Which biaxial strain in the (0001) plane gives TiTaNb2N4 (P3m1) a density of 8.958 g/cm³, within 0.050 g/cm³? This is found by calculation, with PET-MAD-S 1.6 in UPET. Runs are possible only at -3, -1.5, 0, +1.5 and +3 %.

The search begins at 0 %, which gives 9.428 g/cm³.
So far the result is too high. It is known that stretching a crystal usually lowers its density. The search therefore moves to +1.5 %, which gives 9.183 g/cm³.
On a linear estimate the target lies at about +2.9 %. The nearest setting that can be used is +3 %. It gives 8.953 g/cm³.
The result is within the tolerance. The search is complete after three runs.